### Finding the biaxial strain in its plane that gives TiSnSe2S2 (single layer) a chosen film height

The question is this. At what biaxial strain in its plane does the film height of TiSnSe2S2 (single layer) reach 3.08 Å, within 0.01 Å? We answer it with SevenNet-l3i5 calculations in SevenNet 0.13.0. The available settings are 0, +1.5, +3 and +4.5 %. No others can be run.

To begin, we take 0 %. This yields 3.25 Å. The first setting was the outermost one available. Its value was too high. So the remaining choices all lie on one side. We try +3 % next and obtain 3.14 Å. On a straight line through the last two results, the target lies at about +4.6 %. At +4.5 %, the nearest available setting, we get 3.09 Å. The target is met at +4.5 %, with 3.09 Å. In total we needed three runs.